Which of these 10 crystals of four elements has a band gap of 4.893 eV, within 0.200 eV? We calculate the band gap with PBEsol in Quantum ESPRESSO 7.5, one candidate at a time. Before these calculations, the structures had been relaxed with PBE, which is not the method used for the values here.

Here are the candidates together with their known mean atomic mass.

```
candidate    structure  mean atomic mass (u)
Ni2Pt6Si3Ge         Pm                   120
TaNb2VSe8         Cmmm                    87
Sc2AlGaO6           R3                    28
Ta2NbVC2          P3m1                    88
AlGa2In2N5        C222                    47
KLiTa2O6          Amm2                    50
Na2TaNbO6           R3                    42
BaSrTi2O6         P4mm                    42
Mg3ZnTe3Se         R3m                    75
KNaTiF6          F-43m                    25
```

Earlier results for crystals of four elements suggest a trend: a higher mean atomic mass usually comes with a smaller band gap. The choice of candidates follows this trend. The first candidate is Ta2NbVC2, and its band gap comes out as 0.000 eV. That is too low, so we turn to a crystal with a lower mean atomic mass: KNaTiF6, with 25 u. It gives 4.790 eV. So this crystal fits the target within the tolerance, and we stop here.